The search looked for a substitution energy of 1.331 eV, within 0.070 eV, among 10 lead-doped crystals that contain tellurium. Each candidate was calculated in turn in UPET at the PET-OMat-S+D3(BJ) level. The following table lists the distance to the site's neighbours of every candidate, as obtained in earlier calculations.

```
candidate,crystal structure,defect,mean distance to neighbours (Å)
Ga4TeSe2S,P3m1,"Pb-doped, cell of 32 atoms",2.73
SbAs3Te6,P2_1/m,"Pb-doped, cell of 40 atoms",3.12
Al2CdTe4,I-4,"Pb-doped, cell of 35 atoms",3.01
Bi3SbTe6,Cm,"Pb-doped, cell of 30 atoms",3.20
BiSb3Te3Se3,P1,"Pb-doped, cell of 30 atoms",3.14
Sb2Te3,R-3m,"Pb-doped, −1% biaxial strain in the (0001) plane, cell of 35 atoms",3.16
In3AgP2Te2,P-4m2,"Pb-doped, cell of 32 atoms",2.84
Sb4Te3S3,–,"Pb-doped, sheet, cell of 20 atoms",3.06
BiSbTe2Se,Cm,"Pb-doped, cell of 30 atoms",3.14
Sb2Te2Se,R-3m,"Pb-doped, cell of 35 atoms",3.09
```

The choice of candidates followed earlier results for lead-doped crystals that contain tellurium, in which a larger distance to the site's neighbours mostly came with a lower substitution energy.

The calculation for Pb-doped Bi3SbTe6, the starting candidate, gave −0.117 eV. To raise the value, Pb-doped Al2CdTe4 was calculated next, its distance to the site's neighbours being 3.01 Å and thus smaller. The result was 1.287 eV. The crystal therefore met the requirement, and the search stopped here.